We want the share of Pb replaced by Ba at which the volume per atom of Pb2SO5 (C2/m) reaches 18.6 Å³, within 0.1 Å³, and we find it with PBE calculations in Quantum ESPRESSO. We can only run calculations at 0, 25, 50, 75 and 100 %, so those are the settings we have to work with.

Running first at 75 %, we get 18.3 Å³. That is too low, and one run doesn't tell us which way to go, so we try 25 % next, which gives 17.3 Å³. Fitting a straight line to the last two results, we land at roughly 90 %. The closest setting is 100 %, and there we get 18.7 Å³. This one lands close enough to 18.6 Å³, inside the tolerance, and the search ends.